At which strain along [0001] under uniaxial stress does the minimum direct gap of ZnS (wurtzite) come to 2.12 eV, within 0.01 eV? Calculations with PBEsol in FLEUR MaX-R8.1 are used to answer this. No runs can be made at settings other than 0, +0.8, +1.6 and +2.4 %.

The search begins at 0 %, which gives 2.17 eV. The first run used the setting at one end of the range. Its value was too high. Only settings on one side are left, so +1.6 % is next. It gives 2.07 eV. The last two runs define a straight line that meets the target at about +0.80 %. Running at the nearest available setting, +0.8 %, gives 2.12 eV. The result lies close enough to the target of 2.12 eV, so no further run is needed.